**Determination of the shear strain between [110] and [001] at which BP (zinc blende) reaches a specified mean nearest-neighbour distance**

At which shear strain between [110] and [001] does the mean nearest-neighbour distance of BP (zinc blende) come to 1.952 Å, to within 0.001 Å? Calculations with PBEsol in GPAW are used to answer this. Calculations are available only at the following settings: 0, +1.12, +2.25 and +3.38 %.

The first run, at 0 %, gives 1.958 Å. At the extreme setting used first, the value was too high. This leaves only the settings on one side to be tried. The run at +2.25 % gives 1.945 Å.

The straight line defined by the last two runs meets the target at approximately +1.0 %. The next run is therefore made at +1.12 %, the nearest available setting, giving 1.952 Å. The result is within the tolerance, so no further run is needed. In total, three runs were made.